Searching crystals of space group Pm-3m for a target band gap

In this exercise, the band gap of 12 crystals of space group Pm-3m is calculated one candidate at a time, using HSE06@PBE in GPAW, until one comes within 0.20 eV of 1.43 eV. The crystal structures had been relaxed with r2SCAN before these calculations were carried out. We already know the mean atomic mass of all the candidates. The values are listed below.

```
candidate  mean atomic mass (u)
K3TeF                      52.8
Rb3BrO                     70.5
Mg3TeC                     42.5
Li12Bi3Sb                  52.0
Pb4TeSe3                  149.2
K3SeF                      43.1
Sr4Te3S                    95.7
CaZn3F8                    32.4
K3SF                       33.7
Ca3ZnF8                    28.1
Li3BrO                     23.3
Ba4Te3S                   120.5
```

Previous work on crystals of space group Pm-3m shows that a higher mean atomic mass mostly comes with a smaller band gap, which gives us a sensible order in which to try the candidates.

The first candidate is Li12Bi3Sb, whose band gap comes out at 0.83 eV. To bring the value up, we pick a crystal with a lower mean atomic mass: Mg3TeC, at 42.5 u. This gives 1.44 eV. That is within the tolerance, so the search ends here after two runs.